Target effective electron mass for Si5SnC6 (P3m1): search over biaxial strain in the (0001) plane

The question for Si5SnC6 (P3m1) is which biaxial strain in the (0001) plane gives an effective electron mass of 0.584 mₑ within 0.009 mₑ. Runs with PBE+D3 in GPAW settle it. Before these calculations, all structures were relaxed with a different method, PBE. Only the settings -2.4, -1.2, 0, +1.2 and +2.4 % can be computed, and the search is restricted to them.

We start at 0 % and obtain 0.466 mₑ. This is too low, and one run does not show which way to go. A second run at -2.4 % gives 0.579 mₑ. This is within the tolerance, so the search stops here.